At which strain along [100] under uniaxial stress does Mn2Ni5Pt (Pmmm) have a volume per atom of 11.41 Å³, within 0.01 Å³? To find out, we run PBEsol calculations in VASP at several settings. Here the available settings are -1, 0, +1 and +2 %, and results exist for no others.

We begin at 0 % and obtain 11.44 Å³.

We know that stretching a crystal usually gives it more volume. With the value so far too high, this tells us to continue with -1 %, and that run yields 11.41 Å³. This meets the target of 11.41 Å³: at -1 % the result is 11.41 Å³, after two runs in all.